The aim is to establish, by PBEsol calculations in the unnamed plane-wave code, the share of Sb replaced by Bi at which the mean nearest-neighbour distance of VFeSb (half-Heusler) equals 2.499 Å to within 0.003 Å. Calculations can only be run at the following settings: 0, 25, 50, 75 and 100 %.

We began at 25 %, which gives 2.481 Å. Too low, and the direction is not yet known, so a second point was taken at 0 %, giving 2.477 Å.

Wrong direction: the next run was therefore at 75 %, on the opposite side, and gives 2.509 Å. A straight line through the last two runs suggests 52 %. The nearest setting that can be used is 50 %, giving 2.499 Å. That is close enough to the target, and the search stops at this point.